In this exercise we ask at which biaxial strain in the (0001) plane the volume per atom of Zr2Nb6C3N5 (P3m1) reaches 11.93 Å³, within 0.05 Å³. We answer it with PBE calculations in Quantum ESPRESSO 7.5. The available settings are limited to -3, -1.5, 0, +1.5 and +3 %.

We start at 0 %. The result is 11.72 Å³. The value so far is too low. Since stretching a crystal usually gives it more volume, the next setting should be +1.5 %. It gives 11.94 Å³. The result falls within the tolerance, so the search is finished after two runs.